Which share of As replaced by Bi gives YAs (rock salt) a bulk modulus of 69 GPa, within 1 GPa? We answer this with PBEsol calculations in VASP. Runs are available at 0, 25, 50, 75 and 100 % and at no other setting, so the answer must be one of these.

A first calculation at 25 % gives 75 GPa. That is too high, and one run does not show which way to go, so we try 75 %. It gives 64 GPa. A straight line through the last two runs reaches the target at about 52 %. The nearest available setting is 50 %, which gives 69 GPa. The result matches 69 GPa within the tolerance, which ends the search.

For reference, the table sets out all the runs so far, from first to last.

| share replaced (%) | bulk modulus (GPa) |
|---|---|
| 25 | 75 |
| 75 | 64 |
| 50 | 69 |